Volume per atom of ZrS2 (CdI2 type) as a function of uniaxial strain along x

To find the uniaxial strain along x that gives ZrS2 (CdI2 type) a volume per atom of 21.72 Å³ (within 0.04 Å³), we ran a series of PBE+D3(BJ) calculations in the unnamed plane-wave code. Keep in mind that the calculations are available at -3, -2.5, -1.5, -1, -0.5, 0, +0.5, +1, +1.5, +2, +2.5 and +3 % and at no other settings.

At 0 %, the result is 21.81 Å³. The current value is too high, and stretching a crystal usually gives it more volume. This points to -2.5 % as the next setting. The run gives 21.27 Å³. Fitting a straight line to the last two runs gives about -0.42 %. The nearest available setting, -0.5 %, yields 21.71 Å³. With 21.71 Å³ at -0.5 %, the value is close enough to 21.72 Å³, and the search ends.

The following table gives each run in turn, in the same order as they were made.

```
strain (%)  volume per atom (Å³)
0                          21.81
-2.5                       21.27
-0.5                       21.71
```